Share of Tl replaced by Zn needed for a chosen lattice parameter a in LaTl (CsCl type)

Question: at which share of Tl replaced by Zn does the lattice parameter a of LaTl (CsCl type) reach 3.95 Å, within 0.01 Å? We answer this with PET-OMat-S calculations in UPET 0.3.1. Runs are only possible at 0, 33.3, 66.7 and 100 %.

At 100 %, the first calculation gives 3.76 Å.

The opening run used one end of the settings. Its value is below what we want. Only the settings on one side can help now. With 33.3 %, the result is 3.93 Å.

Right direction, too short a step. A run at 0 % gives 3.99 Å.

The target of 3.95 Å lies between the results for 0 % and 33.3 %. These two settings are neighbours. Neither result falls within the tolerance. The nearest is 33.3 %, at 3.93 Å. A linear estimate puts the matching setting at about 22 %.